This entry identifies which of 11 crystals of space group Pmmm has a Debye temperature of 272.41 K, within 20.00 K. It calculates the Debye temperature for one candidate at a time with PBEsol in the unnamed code. The following table gives the volume per atom of each candidate from earlier calculations.

```json
[
  {"candidate": "Nb3AgPtW3", "volume per atom (Å³)": 16.3},
  {"candidate": "AlCoNiIr", "volume per atom (Å³)": 12.0},
  {"candidate": "Ti3MoN4", "volume per atom (Å³)": 9.4},
  {"candidate": "Sc3GaN4", "volume per atom (Å³)": 10.8},
  {"candidate": "Ta3AgPtW3", "volume per atom (Å³)": 16.3},
  {"candidate": "Sc3InN4", "volume per atom (Å³)": 11.5},
  {"candidate": "Sc3AlN4", "volume per atom (Å³)": 10.5},
  {"candidate": "BaSrTiNbO6", "volume per atom (Å³)": 12.7},
  {"candidate": "Al4NiIr2Ru", "volume per atom (Å³)": 12.9},
  {"candidate": "Al4CoNi2Cu", "volume per atom (Å³)": 11.9},
  {"candidate": "RhIrWMo", "volume per atom (Å³)": 14.5}
]
```

The search relies on a trend from earlier results for crystals of space group Pmmm: where the volume per atom is larger, the Debye temperature is mostly lower.

The first candidate is Al4CoNi2Cu. Its Debye temperature is 510.86 K. The result exceeds the target. The search moves to a larger volume per atom and takes RhIrWMo (14.5 Å³), which gives 456.07 K. The value is too high, so Nb3AgPtW3, with a larger volume per atom of 16.3 Å³, comes next and gives 271.69 K. This crystal is the one the search looks for, so the search stops here.